The question here is which of the 13 crystals that contain titanium comes to a formation energy of −3.0127 eV/atom, to within 0.1000 eV/atom. Calculations are done one candidate at a time, with HSE06 in the unnamed plane-wave code. The table below lists the volume per atom of each candidate, taken from earlier calculations.

| candidate | structure | volume per atom (Å³) |
|---|---|---|
| La2TiInO6 | R-3 | 13.179 |
| MgTiO3 | R-3 | 10.181 |
| TiMoSi4 | C2/m | 13.592 |
| ZrTiZn2O6 | R3 | 10.908 |
| CaTiO3 | R-3 | 12.057 |
| ZrTi3Ni4Ge4 | P-43m | 15.185 |
| HfTiZn2O6 | R3 | 10.858 |
| Ti3AsO2 | P-3m1 | 11.730 |
| ZrHfTi2N4 | Pmm2 | 10.543 |
| ZrTi3Ge2 | I4mm | 17.055 |
| Ti2Pb2O5 | P4/mmm | 13.900 |
| Ti2GaMo | P4/mmm | 15.722 |
| ZrTiSi | P-62m | 17.413 |

Among crystals that contain titanium, a larger volume per atom has mostly gone with a higher formation energy in earlier results. The search used this as a guide.

The search begins with CaTiO3, whose formation energy comes out at −3.2482 eV/atom.

As the result falls short of the target, the next candidate has a larger volume per atom. TiMoSi4 (13.592 Å³) yields −0.4661 eV/atom.

As the result exceeds the target, the next candidate has a smaller volume per atom. La2TiInO6 (13.179 Å³) yields −2.9662 eV/atom.

This crystal is therefore the one sought, and the search ends here.